We search 13 crystals that contain carbon for a mean nearest-neighbour distance of 2.5096 Å within 0.0200 Å, running r2SCAN in the unnamed code on one candidate after another.

Below, the table shows the mean atomic mass already available for all candidates.

```
candidate,structure,mean atomic mass (u)
Si7C3,Imm2,23.26
CaZnC2O6,R-3,22.55
Hf2Ti2NbC3N2,Imm2,60.97
SnC7,P3m1,25.35
TaNb2C3,P2/m,67.13
Sn7C,P-43m,105.37
Si2GeC,Pmn2_1,35.20
Si5C3,P3m1,22.06
ZrNbCN,I4_1md,52.54
TiSi3C4,P3m1,22.52
Nb5C2N3,P-6m2,53.06
TiVMoC2,R3m,43.76
Zr2CN,R3m,52.12
```

Within crystals that contain carbon, a higher mean atomic mass mostly means a larger mean nearest-neighbour distance, as earlier results show. This trend steers the selection.

The search begins with Nb5C2N3. Its mean nearest-neighbour distance comes out at 2.2325 Å. The result falls short of the target. We move to a higher mean atomic mass and take TaNb2C3 (67.13 u), which yields 2.2302 Å. The result for TaNb2C3 moves away from the target, against the rule of thumb, so mean atomic mass is not the only factor. The search continues. To raise the value, we pick a crystal with a higher mean atomic mass, Sn7C at 105.37 u. It gives 2.5064 Å. Sn7C lands at 2.5064 Å, within tolerance, and ends the search after three runs.